Finding the biaxial strain in the (0001) plane that gives WSi2 (P6_222) a chosen volume per atom

At which biaxial strain in the (0001) plane does the volume per atom of WSi2 (P6_222) come to 13.378 Å³, within 0.030 Å³? We determine this with PBE in Quantum ESPRESSO. Calculations are possible at -3.6, -2.4, -1.2 and 0 % and at no intermediate or further settings.

A first calculation at 0 % gives 13.600 Å³. The value so far is too high. Since stretching a crystal usually gives it more volume, the next run moves to −1.2 %, which gives 13.392 Å³. This value, 13.392 Å³ at −1.2 %, falls within the tolerance, so two runs suffice to reach 13.378 Å³.